Picking a crystal with a given electron affinity from single layers

The question here is which of 9 single layers has an electron affinity of 1.6 eV, within 0.1 eV. We calculate the electron affinity for one candidate at a time with PBE in GPAW 26.7.0.

Earlier calculations give the band gap for each candidate:

| candidate | band gap (eV) |
|---|---|
| CaZnH4O4 | 2.88 |
| Sb4Te2Se3S | 0.47 |
| Pb4Se3S | 1.30 |
| Sc2Ge2S5 | 1.05 |
| AlInCdTe4 | 0.19 |
| ZnS | 2.54 |
| AlGa5Te5Se | 1.38 |
| ZnO | 0.69 |
| ZrHf3S8 | 1.24 |

To choose among the candidates, we lean on earlier results for single layers. In those, a larger band gap mostly came with a smaller electron affinity.

First up is Sb4Te2Se3S, with an electron affinity of 4.7 eV. To bring the value down, we choose a crystal with a larger band gap, namely CaZnH4O4 (2.88 eV). The result is 1.5 eV. This crystal meets the target of 1.6 eV within the tolerance, and the search ends.